The question here is at which pressure the bulk modulus of TaC (rock salt) reaches 368.00 GPa, within 2.00 GPa. I answered it with PBEsol calculations in Quantum ESPRESSO. Results can be computed for 0, 2.5, 5 and 7.5 GPa, but not for any other setting.

A first run is made at 0 GPa. It gives 346.86 GPa. The first result, taken at the outermost setting, was under the target. The search can only move one way from there, so 5 GPa followed, giving 367.72 GPa. This result is within the tolerance of the target. The search ends here.